**Search among crystals of the CsCl type for a given maximum zone-centre phonon frequency without LO shift**

The task is to find, among 11 crystals of the CsCl type, one with a maximum zone-centre phonon frequency without LO shift of 109.3 cm⁻¹ to within 4.0 cm⁻¹. Candidates are calculated one by one with MACE-MPA-0 in MACE. The following table gives, for each candidate, the volume per atom as found in earlier calculations.

```
candidate,volume per atom (Å³)
InSn,27.3
LaZn,26.7
GaCo,12.0
TiAg,17.8
MnCd,17.6
ZnAg,16.1
AlRh,13.5
NiMo,13.4
GdIn,27.7
MnW,13.3
VRu,13.6
```

Within crystals of the CsCl type, earlier work shows that a lower maximum zone-centre phonon frequency without LO shift is mostly found together with a larger volume per atom, and candidates are chosen accordingly.

Starting with MnCd, one obtains 171.2 cm⁻¹. The value lies above the target, so LaZn, whose volume per atom of 26.7 Å³ is larger, is calculated next, giving 108.2 cm⁻¹. As the value meets the target of 109.3 cm⁻¹ within the tolerance, the search ends with this crystal.